### Finding the share of Y replaced by Lu that gives Y3AlN (Pm-3m) a chosen volume per atom

We seek the share of Y replaced by Lu at which Y3AlN (Pm-3m) has a volume per atom of 21.022 Å³, to within 0.090 Å³, and determine it with PBEsol calculations in GPAW. Calculations are available only at the following settings: 0, 33.3, 66.7, 83.3 and 100 %.

The search starts at 83.3 %, where the calculation gives 19.524 Å³. That lies below the target, but from one point we cannot yet tell the direction. A second run at 66.7 % gives 19.837 Å³. A straight line through the last two runs reaches the target at about 4 %. The nearest setting available is 0 %, which gives 21.037 Å³. With this result inside the tolerance, the search is complete. It took three runs.

The following table summarizes the runs just described, listed in the order in which they were made.

| share replaced (%) | volume per atom (Å³) |
|---|---|
| 83.3 | 19.524 |
| 66.7 | 19.837 |
| 0 | 21.037 |